Choosing among crystals that contain bromine to match a set shear modulus

We want to find, among 15 crystals that contain bromine, one with a shear modulus of 16 GPa, give or take 1 GPa. Candidates are calculated one after another with SevenNet-l3i5+D3(BJ) in SevenNet. Earlier calculations give the following volumes per atom for the candidates.

| candidate | structure | volume per atom (Å³) |
|---|---|---|
| YTaBr8 | P2 | 32.468 |
| HfTiBr8 | P2 | 30.718 |
| Li6CdBr8 | Fm-3m | 21.606 |
| Na4Li2CdBr8 | I4/mmm | 25.381 |
| YTaBr7Cl | P1 | 32.068 |
| Zn2PBr | P3m1 | 23.439 |
| YTaBr7F | P1 | 31.476 |
| YTaBr4Cl4 | P2 | 30.837 |
| TiPbBr6 | P312 | 32.617 |
| Bi3SbBr4O4 | I4mm | 20.438 |
| Cd3Br4F2 | I4/mmm | 30.757 |
| NaLi5CdBr8 | Immm | 22.471 |
| YTaIBr7 | P1 | 33.400 |
| GePbBr6 | P312 | 33.746 |
| Cs2SI3Br3 | R3m | 38.447 |

The choice is guided by earlier results for crystals that contain bromine, in which candidates with a larger volume per atom mostly have a lower shear modulus.

For GePbBr6, the first candidate, the calculated shear modulus is 3 GPa. This is below the target, so we move to a crystal with a smaller volume per atom, namely Li6CdBr8 (21.606 Å³), which gives 16 GPa. This is the crystal in question, found after two runs.